The workflow varies the biaxial strain in the (0001) plane for Cu3Au3Sn5Bi (P3m1). It stops when the calculated density is within 0.02 g/cm³ of 10.10 g/cm³. All runs use r2SCAN in VASP. The available settings are limited to 0, +0.8, +1.6 and +2.4 %.

The starting setting is +0.8 %. The calculated value there is 10.20 g/cm³. The value so far is too high. Since stretching a crystal usually lowers its density, the next setting is taken from the side this points to. That setting is +2.4 %. It gives 9.98 g/cm³.

A straight line through the last two runs reaches the target at about +1.53 %. The nearest available setting is +1.6 %. The run at +1.6 % gives 10.09 g/cm³. The result matches the target of 10.10 g/cm³ within the tolerance. No further runs are needed.